This memo describes a search for the share of I replaced by Br at which WAsI (Pm) has a volume per atom of 21.853 Å³, with a tolerance of 0.080 Å³. The calculations use rev-vdW-DF2 in VASP 6.6.1. Calculations are available only at the following settings: 0, 25, 50, 75 and 100 %.

A first calculation at 25 % yields 22.566 Å³.

With the value too high and only one run available, the correct direction is unknown. A run at 0 % gives 23.420 Å³.

A straight line through the last two runs reaches the target at about 46 %. The nearest available setting is 50 %, which gives 22.102 Å³.

The previous step moved toward the target without reaching it. A run further on, at 75 %, yields 21.897 Å³.

This meets the tolerance, and the search is complete after four runs.

The following table records all runs described above, in chronological order.

```
share replaced (%)	volume per atom (Å³)
25	22.566
0	23.420
50	22.102
75	21.897
```